The question is this. Which of 13 crystals of space group R3 has an elastic constant C44 of 78.47 GPa, within 3.00 GPa? The elastic constant C44 is calculated for one candidate at a time, with SevenNet-l3i5 in SevenNet 0.13.0. For each candidate, the mean nearest-neighbour distance has already been calculated. We collect these values here.

| candidate | mean nearest-neighbour distance (Å) |
|---|---|
| LiHfTiBiO6 | 2.0224 |
| GdGa3O6 | 1.9907 |
| TiAl3O6 | 1.8955 |
| Co3NiSi3Ge | 2.3465 |
| Ti2RuBiO6 | 2.0286 |
| KNaNb2O6 | 2.0640 |
| MgZn3Cd2O6 | 2.0280 |
| MgIn2GeO6 | 1.9951 |
| Lu2AlGaO6 | 1.9920 |
| HfTiMn2O6 | 2.0021 |
| LuAl2GaO6 | 1.9329 |
| LuSc2AlO6 | 2.0015 |
| Sc2GaInS6 | 2.5015 |

Among crystals of space group R3, a larger mean nearest-neighbour distance mostly goes with a lower elastic constant C44. We use this to guide the search.

1. The search starts with GdGa3O6, which gives 53.48 GPa.
2. Too low. We move to a smaller mean nearest-neighbour distance and select TiAl3O6, with 1.8955 Å. There the value is 101.48 GPa.
3. A straight line through the two latest results suggests a mean nearest-neighbour distance of about 1.9411 Å. Since LuAl2GaO6 lies nearest, at 1.9329 Å, it is calculated next. The value is 79.74 GPa.

This crystal meets the requirement, and the search ends.